Finding the shear strain between [11-20] and [1-100] that gives KNbO3 (R3m) a target minimum direct gap

The aim here is to find the shear strain between [11-20] and [1-100] at which KNbO3 (R3m) has a minimum direct gap of 3.063 eV, within 0.010 eV, using WC calculations in FLEUR MaX-R8.1. These calculations start from structures that had already been relaxed with r2SCAN. Runs are possible at 0, +1.5, +3 and +4.5 % and at no other setting.

At 0 %, the initial run yields 3.209 eV. The first run used a setting at the end of the available range, and its result was too high. Only settings on one side therefore remain, and the next to try is +3 %, which gives 3.068 eV. As this falls within the tolerance, the search is complete after two runs.